I wanted to find the pressure at which LaP (rock salt) had a volume per atom of 26.049 Å³, to within 0.100 Å³, and ran PBE+rVV10L calculations in VASP to find it. I was limited to runs at 0, 2, 4 and 8 GPa, so no intermediate settings were tried.

The starting point was 2 GPa, and the run there gave 26.659 Å³. The result so far was too high, and pressure lowers the volume per atom. That pointed to 8 GPa as the next setting, which gave 24.994 Å³. The last two runs, joined by a straight line, pointed to about 4.2 GPa. The closest setting I could use was 4 GPa, and it gave 26.045 Å³. With 26.045 Å³ at 4 GPa, the target of 26.049 Å³ was met, after three runs.